At which biaxial strain in the (0001) plane does the mean nearest-neighbour distance of Co4Si3Ge (R3) reach 2.3243 Å, within 0.0010 Å? This is determined here through PBE calculations in VASP. Calculations are available only at the following settings: -2.25, -1.5, -0.75 and 0 %.

Starting at 0 %, the value obtained is 2.3318 Å.

At this stage the result is too high. It is known that stretching a crystal usually moves its atoms apart. The search therefore moves to −0.75 %, where the value is 2.3244 Å. This lies within the tolerance, and the search ends here.